## A computational search of indium-doped crystals that contain nickel for a specified change in volume per atom

The change in volume per atom is to be calculated, candidate by candidate, for 11 indium-doped crystals that contain nickel until one matches 0.419 % within 0.100 %. All runs use PBEsol in VASP 6.6.1. The candidates and their distance to the site's neighbours, as obtained in earlier calculations, are:

| candidate | crystal structure | defect | mean distance to neighbours (Å) |
|---|---|---|---|
| ZnNi2O4 | I4_1/a | In-doped, cell of 28 atoms | 2.052 |
| Hf6Ni16Ge7 | Fm-3m | In-doped, cell of 29 atoms | 2.474 |
| AlNiCu | I4mm | In-doped, cell of 27 atoms | 2.708 |
| NiSi3P4 | I-42m | In-doped, cell of 32 atoms | 2.473 |
| Ni2Ge | P6_3/mmc | In-doped, cell of 36 atoms | 2.593 |
| CoNiSi4 | P4/mmm | In-doped, −1% biaxial strain in the (001) plane, cell of 24 atoms | 2.433 |
| MgGa3Ni4 | R-3m | In-doped, cell of 32 atoms | 2.576 |
| KNiF3 | cubic perovskite | In-doped, cell of 30 atoms | 2.090 |
| MgGaNi2 | Heusler | In-doped, cell of 32 atoms | 2.551 |
| CaMgNi4 | F-43m | In-doped, cell of 24 atoms | 2.897 |
| Ni2BiAs | P-6m2 | In-doped, cell of 32 atoms | 2.584 |

Guided by earlier results for indium-doped crystals that contain nickel, in which the change in volume per atom is mostly smaller where the distance to the site's neighbours is larger, the search proceeds accordingly.

1. The search begins with In-doped Ni2Ge. Its calculated change in volume per atom is 1.499 %.
2. To lower the result, the search moves to a larger distance to the site's neighbours with In-doped AlNiCu (2.708 Å), which gives 2.268 %.
3. Against expectation, the value for In-doped AlNiCu moved away from the target, showing that distance to the site's neighbours is not all that counts. Since the value lies above the target, we choose In-doped CaMgNi4, a crystal with a larger distance to the site's neighbours (2.897 Å). It returns 0.397 %.

The search concludes with this crystal, which matches the target.